The task here is to find, among 12 crystals of space group Cm, a crystal whose shear modulus is 64 GPa within 2 GPa. Each candidate is calculated in turn with r2SCAN+D3(BJ) in the unnamed plane-wave code.

We begin from the volume per atom of the candidates, taken from earlier calculations and given in the table that follows.

| candidate | volume per atom (Å³) |
|---|---|
| AsPN2F4 | 14.133 |
| Ti3TeS5 | 20.672 |
| TiSn2TeSeS4 | 24.513 |
| Hg3BiSbS2Cl8 | 26.612 |
| Bi4TeSe5 | 30.367 |
| Ga4AsP3 | 20.558 |
| AsP3Te6 | 26.969 |
| Ga4Te3S | 28.235 |
| Ga4Se3S | 23.784 |
| ZrHf2TeSeS4 | 25.019 |
| ScGa2N3 | 12.242 |
| WMoO4 | 11.312 |

We know from earlier results that, within crystals of space group Cm, a larger volume per atom usually comes with a lower shear modulus, and we let this guide the choice.

We begin with AsPN2F4, whose shear modulus comes out at 7 GPa.

To raise the value, the next candidate is WMoO4, with a smaller volume per atom, namely 11.312 Å³. Its result is 64 GPa.

This value lies within the tolerance of the target, so this crystal is the one we were looking for.